# Which of the crystals that contain antimony has the wanted mean nearest-neighbour distance

Find which of 15 crystals that contain antimony has a mean nearest-neighbour distance within 0.0200 Å of 1.9646 Å. Each candidate is calculated in turn, using revPBE+D3(BJ) in CP2K 2026.2.

The table gives the known mean atomic mass of each candidate.

```
candidate             mean atomic mass (u)
Ga2In2SbAs2P (Pmm2)                     84
BiSb3Te3Se2S (Cm)                      115
Ca4BiSbO (I4mm)                         72
InAlSb2 (P-4m2)                         96
Zn3Sb2O8 (P2_1/c)                       44
GaSb (zinc blende)                      96
Ca12BiSb3P2O3 (Fmm2)                    55
AlBSb2 (P-4m2)                          70
In5Cu3Sn3Sb (Amm2)                     104
AlSb (wurtzite)                         74
GaIn2BiSb2 (Cm)                        125
In4SbAs2P (Cm)                          95
BiSbTe3 (R-3m)                         143
BiSb3Te5Se (R3m)                       129
In3SbPN (P3m1)                          85
```

Earlier results for crystals that contain antimony show that those with a higher mean atomic mass mostly have a larger mean nearest-neighbour distance. This guides the choice.

The calculation for BiSbTe3, taken first, gives 3.0664 Å. The value is too high. Moving to a lower mean atomic mass, Zn3Sb2O8 (44 u) gives 1.9552 Å. That is close enough to the target, so this crystal is the answer.